**Screening crystals of space group I-4m2 that contain sulfur for a chosen value of maximum zone-centre phonon frequency without LO shift**

Among 16 crystals of space group I-4m2 that contain sulfur, I searched for one with a maximum zone-centre phonon frequency without LO shift of 375 cm⁻¹, to within 6 cm⁻¹, calculating candidates one by one with PET-OMAD-S in UPET 0.3.1. From earlier calculations I already have the mean nearest-neighbour distance for every candidate, listed below.

\begin{tabular}{lr}
\hline
candidate & mean nearest-neighbour distance (Å) \\
\hline
GaGeSbS4 & 2.55 \\
Cd7Se2S5 & 2.54 \\
Cd5Te2SeS2 & 2.63 \\
SnBiSbS4 & 2.75 \\
Sc2GeS4 & 2.54 \\
MgHg2S3 & 2.49 \\
Hg2PbSeS2 & 2.62 \\
YSnSbS4 & 2.70 \\
Zn5Te2SeS2 & 2.44 \\
RbCd2AsS & 2.65 \\
GeSb2S4 & 2.67 \\
Hg5Se2S3 & 2.58 \\
YGeSbS4 & 2.70 \\
Be2CdS3 & 2.18 \\
Sc2SeS2 & 2.50 \\
Cd4SnSeS4 & 2.57 \\
\hline
\end{tabular}

Among crystals of space group I-4m2 that contain sulfur, a larger mean nearest-neighbour distance has mostly gone with a lower maximum zone-centre phonon frequency without LO shift in earlier results, so I let that guide which candidate to try. I start with Be2CdS3, which gives 604 cm⁻¹. To bring the value down I go to a larger mean nearest-neighbour distance: Sc2SeS2 at 2.50 Å gives 379 cm⁻¹. So this is the one, found after two runs.